### Search over biaxial strain in the (010) plane for a target band gap of LiLa2RuO6 (P2_1/c)

At which biaxial strain in the (010) plane does the band gap of LiLa2RuO6 (P2_1/c) reach 2.191 eV, within 0.005 eV? HSE06@PBE calculations in GPAW answer this. Before the property calculations, each structure was relaxed with PBE. No setting other than -2.25, -1.5, -0.75 and 0 % can be run.

At 0 %, the first result is 2.225 eV. The first run used an end setting of the range and its result was too high, so only settings on one side remain. The next is -0.75 %, which gives 2.193 eV. The result is close enough to 2.191 eV, and the search ends here.